In this exercise we look for the strain along [0001] under uniaxial stress at which CdSe (wurtzite) has a density of 5.731 g/cm³, within 0.005 g/cm³. The calculations are done with bond-order in LAMMPS. We are restricted to the settings -2, -1, 0, +1 and +2 %, and no other runs can be performed.

Our first run is made at 0 %, and it gives 5.754 g/cm³.

At this stage the value is too high. It is known that stretching a crystal usually lowers its density, and so the setting +2 % should bring the value closer to the target. The run gives 5.702 g/cm³.

Drawing a straight line through the last two results, we expect the target near +0.9 %. We therefore run at +1 %, the closest setting available, and obtain 5.731 g/cm³.

That is close enough to 5.731 g/cm³ to meet the tolerance, and the search is therefore finished.

All of the runs described above appear in the following table, kept in their original order.

| strain (%) | density (g/cm³) |
|---|---|
| 0 | 5.754 |
| 2 | 5.702 |
| 1 | 5.731 |